## Selection of a crystal with a given minimum direct gap from a set of crystals that contain carbon

Which of 12 crystals that contain carbon has a minimum direct gap of 1.25 eV, to within 0.09 eV, is determined by calculating one candidate after another with PBE in CP2K 2026.2. Known values of the mean atomic mass are collected for every candidate in the table below.

| candidate | structure | mean atomic mass (u) |
|---|---|---|
| Al2TeC | R3m | 48.4 |
| Al2CS | R3m | 24.5 |
| CO2 | R32 | 14.7 |
| Si3GeC2 | C222_1 | 30.2 |
| SnCO4 | C2/m | 32.5 |
| ZrSi5C6 | P3m1 | 25.3 |
| HfSi6C7 | R3m | 30.8 |
| SiSnCO6 | P2 | 28.3 |
| MgB2C2 | Pnnm | 14.0 |
| Si2SnCO8 | Immm | 26.2 |
| Si4PbC5 | P3m1 | 38.0 |
| LaLuCO | R3m | 85.5 |

Among crystals that contain carbon, earlier results indicate that the minimum direct gap is mostly smaller where the mean atomic mass is higher. This trend was used in selecting candidates.

1. The search is started with SiSnCO6, which gives 2.51 eV.
2. Since the value is too high, the search moves to a higher mean atomic mass. For Al2TeC, with 48.4 u, 0.75 eV is obtained.
3. From a linear estimate, a mean atomic mass of about 42.7 u is expected to give the target. The calculation is therefore performed for Si4PbC5 (38.0 u), the closest remaining candidate, giving 1.31 eV.

As this value lies within the tolerance of the target, the search among the crystals was concluded with this candidate.